## Search among crystals of two elements for a given mean nearest-neighbour distance

Which of the 16 crystals of two elements has a mean nearest-neighbour distance of 2.5953 Å, within 0.0300 Å, is found by calculating candidates in turn with EAM in LAMMPS. The mean atomic mass is already known for each candidate and is listed below.

| candidate | structure | mean atomic mass (u) |
|---|---|---|
| Cu3Pt | P-6m2 | 96.4 |
| Pd2Pt3 | I4/mmm | 159.6 |
| AlPb3 | Cu3Au type | 162.1 |
| Ag2Au3 | Immm | 161.3 |
| Ta7Co6 | R-3m | 124.6 |
| NiPd | P4/mmm | 82.6 |
| Co2Pt | CdI2 type | 104.3 |
| CuPt2 | I4/mmm | 151.2 |
| TaMo | P4/nmm | 138.4 |
| Zr2Ta3 | R-3m | 145.1 |
| CoW7 | C2/m | 168.2 |
| Ta5Mo | Cmmm | 166.8 |
| AgPb3 | Fm-3m | 182.4 |
| Ta6Mo | C2/m | 168.8 |
| Fe4Co | R-3m | 56.5 |
| ZrTa | R-3m | 136.1 |

Earlier results for crystals of two elements show that those with a higher mean atomic mass mostly have a larger mean nearest-neighbour distance. This guides the choice of the next candidate.

1. The search begins with CoW7, which gives 2.6849 Å.
2. Since the value exceeds the target, we move to a lower mean atomic mass and take Pd2Pt3, whose mean atomic mass is 159.6 u. The result is 2.7482 Å.
3. The result for Pd2Pt3 moved away from the target, against the rule of thumb. The mean atomic mass is therefore not all that counts. The search continues. Since the value exceeds the target, we move to a lower mean atomic mass and take TaMo, whose mean atomic mass is 138.4 u. The result is 2.7805 Å.
4. For TaMo, the value moved away from the target. This shows that the mean atomic mass is not the only factor. We continue. Since the value exceeds the target, we move to a lower mean atomic mass and take Ta7Co6, whose mean atomic mass is 124.6 u. The result is 2.5766 Å.

The result is within the tolerance, so this is the crystal that was looked for.